### Finding the biaxial strain in the (001) plane for a set density in ScAlCu2O4 (C2/m)

At which biaxial strain in the (001) plane does the density of ScAlCu2O4 (C2/m) come to 4.789 g/cm³, within 0.004 g/cm³? Calculations with PBEsol in SIESTA answer this. Runs are possible at 0, +0.5, +1 and +1.5 % only.

The first run, at +0.5 %, gives 4.814 g/cm³.

So far the result is too high, and stretching a crystal usually lowers its density. The next run therefore uses +1 % and yields 4.788 g/cm³. With this result inside the tolerance, the search concludes after two runs.